**Cu3SbP (P-6m2): the pressure at which a target lattice parameter a is reached**

This page records a search for the pressure that gives Cu3SbP (P-6m2) a lattice parameter a of 3.992 Å, within 0.010 Å. All runs were made with PBEsol in VASP. No settings other than 0, 5, 10 and 15 GPa are accessible for the runs.

The first run is made at 5 GPa, and 3.895 Å is obtained. Because pressure usually shortens the lattice parameters, a value that is too low indicates on which side the next setting should lie. The setting 0 GPa was taken and yielded 3.987 Å. Since the tolerance is satisfied, the search stops at this point, after two runs.